Matching a required shear modulus among crystals of space group Fmm2

Goal: a shear modulus of 35 GPa, within 1 GPa, among 8 crystals of space group Fmm2. Candidates are run singly with Stillinger-Weber in LAMMPS 22 Jul 2025.

Earlier calculations give the mean nearest-neighbour distance for each candidate:

| candidate | mean nearest-neighbour distance (Å) |
|---|---|
| Zn3CdTe2Se2 | 2.543 |
| Zn2Cd2TeSeS2 | 2.478 |
| Zn2Cd2Se3S | 2.455 |
| Zn3CdSe2S2 | 2.412 |
| Zn2Cd2Te3Se | 2.591 |
| Zn2Cd2SeS3 | 2.426 |
| Zn4Cd4TeSeS6 | 2.438 |
| Zn2Cd2TeSe3 | 2.540 |

Earlier results for crystals of space group Fmm2 mostly pair a larger mean nearest-neighbour distance with a lower shear modulus. The next candidate is chosen on that basis.

Candidate one, Zn2Cd2Te3Se, yields 23 GPa. The result is below target. Next is Zn3CdSe2S2, with a smaller mean nearest-neighbour distance of 2.412 Å, giving 36 GPa. That meets the target within the tolerance. This crystal is the one sought, and the search ends here.